# Selection among chlorine-doped crystals by change in volume per atom

The question is which of 12 chlorine-doped crystals has a change in volume per atom of 2.805 %, within 0.300 %. The change in volume per atom is calculated for one candidate at a time with PBEsol in VASP. The distance to the site's neighbours of each candidate is known from earlier calculations and is listed in the following table.

```
candidate,crystal structure,defect,mean distance to neighbours (Å)
TlNi2S2,I4/mmm,"Cl-doped, cell of 25 atoms",3.0726
SrTiO3,P4/mmm,"Cl-doped, +1.5% biaxial strain in the (001) plane, cell of 30 atoms",2.3508
SrLi2Nb2O7,Cmcm,"Cl-doped, cell of 24 atoms",2.4804
Cs3TaO8,I-42m,"Cl-doped, cell of 24 atoms",2.4382
ZrTi3O8,Cm,"Cl-doped, cell of 36 atoms",2.4395
NiS2,Pa-3,"Cl-doped, cell of 24 atoms",2.4472
Pb3SeS2,I4/mmm,"Cl-doped, cell of 30 atoms",3.1314
Cd2HgS3,I-4m2,"Cl-doped, cell of 30 atoms",2.7615
In2Se3,P6_1,"Cl-doped, cell of 30 atoms",2.8031
MgO,rock salt,"Cl-doped, cell of 32 atoms",2.3584
Hf3AlN,Cmcm,"Cl-doped, cell of 30 atoms",2.4211
Mg6TeSe3S2,P3m1,"Cl-doped, cell of 48 atoms",2.6470
```

For chlorine-doped crystals, previous calculations indicate that the change in volume per atom is mostly smaller where the distance to the site's neighbours is larger. The candidates are selected on this basis.

Starting with Cl-doped NiS2, one obtains 0.489 %.

Being below the target, the result points to a crystal with a smaller distance to the site's neighbours. For Cl-doped SrTiO3, with 2.3508 Å, the calculation gives 4.198 %.

A straight line through the two latest results reaches the target at a distance to the site's neighbours near 2.3870 Å. With 2.3584 Å, Cl-doped MgO is the nearest remaining candidate and gives 7.843 %.

Against the expected tendency, Cl-doped MgO lies further from the target than the previous candidate. The distance to the site's neighbours is thus not the only factor, and the search goes on. Since the value is too high, the search moves to a larger distance to the site's neighbours and takes Cl-doped Cs3TaO8 (2.4382 Å), which yields 10.568 %.

Contrary to expectation, the calculation for Cl-doped Cs3TaO8 moves the result away from the target. The distance to the site's neighbours is therefore not decisive by itself. The search is continued. Since the value is too high, the search moves to a larger distance to the site's neighbours and takes Cl-doped ZrTi3O8 (2.4395 Å), which yields 2.740 %.

Since this crystal matches the target of 2.805 %, the search concludes with it.